**Identification of a crystal with a prescribed work function among films with (010) faces that contain phosphorus**

Calculations with PBEsol in VASP are performed on one candidate at a time to find which of 12 films with (010) faces that contain phosphorus has a work function of 5.068 eV, within 0.030 eV.

The following table lists the candidates together with their mean nearest-neighbour distance, taken from earlier calculations.

```
candidate        crystal structure                    film  mean nearest-neighbour distance (Å)
CoReP(010)                    Pnma                   5.6 Å                                 2.25
WP2(010)                    Cmc2_1                  11.1 Å                                 2.27
RuWP2(010)                  Pmn2_1                  11.6 Å                                 2.40
Nb6AsP5(010)                  Imm2                  10.0 Å                                 2.47
TaNbAsP(010)                    Pc                   9.6 Å                                 2.49
Al6SbAsP4(010)                  Cm                   6.0 Å                                 2.38
Nb2AsP(010)                   Imm2                   5.1 Å                                 2.50
HfMoP2(010)                   Imm2                   8.6 Å                                 2.46
Al5SbAs2P2(010)               Imm2                   6.0 Å                                 2.42
TaNbP2(010)                   Imm2                   6.6 Å                                 2.44
WSbP(010)                   Cmc2_1                  12.1 Å                                 2.47
NiSi2P3(010)                     –  11 Å, P at the surface                                 2.24
```

For films with (010) faces that contain phosphorus, it is known from earlier results that the work function is mostly smaller where the mean nearest-neighbour distance is larger. This relation served as a guide in the search.

A value of 4.801 eV is found for the first candidate, TaNbP2(010). To raise the result, a crystal with a smaller mean nearest-neighbour distance is selected: Al6SbAsP4(010) (2.38 Å). Its calculation yields 5.067 eV. This crystal meets the target within the tolerance and is thus the one being looked for.